At what strain along [010] under uniaxial stress does the mean nearest-neighbour distance of Zr3Hf5N8 (Cm) reach 2.2324 Å, within 0.0006 Å? Calculations with PBEsol in VASP 6.6.1 answer this. Only -3, -2, -1 and 0 % are open to calculation.

Start at -3 %. This gives 2.2277 Å.
The result is too low, and stretching a crystal usually moves its atoms apart. So -2 % is the next setting. It yields 2.2320 Å.
The target is 2.2324 Å, and this result lies within the tolerance. We stop here.